At what number of layers does MoS2 (R3m) have a minimum direct gap of 1.686 eV, to within 0.020 eV? I find out with calculations in CP2K, using LDA. Only the settings 1, 2, 3 and 5 layers are open to calculation.

Beginning with 2 layers, I get 1.772 eV. The value is above the target. A single run does not tell me the direction, so I try 3 layers next and get 1.682 eV. With this value inside the tolerance, the search is complete after two runs.